ZrSnSe4 (P2/m): the biaxial strain in the (100) plane that gives an in-plane stress of 1.5 GPa within 0.3 GPa is sought. Each run uses LDA in SIESTA. Only -3, -1.5, +1.5 and +3 % are open for calculation.

At -3 % the result is -3.5 GPa. As more stretching needs more tensile stress, a value that is too low calls for a step toward -1.5 %. That run gives -1.6 GPa.

A straight line through the last two runs reaches the target near +0.9 %. Nearest available setting +1.5 % gives 1.5 GPa. This result is close enough to 1.5 GPa, and the search ends.